At which biaxial strain in the (100) plane does the band gap of Al2GaN3 (I4/mmm) reach 2.466 eV, within 0.010 eV? This section answers the question with PBE calculations in GPAW. The set of allowed settings is limited to -2.25, -1.5, -0.75 and 0 %.

The first run, at 0 %, gives 2.357 eV. The first run used a setting at one end of the range, and its value came out too low. Only settings on one side remain, so the next run uses -1.5 %. It gives 2.547 eV.

The last two runs define a straight line, which crosses the target at about -0.86 %. At -0.75 %, the nearest available setting, the result is 2.471 eV. Since this is close enough to 2.466 eV, the search is complete.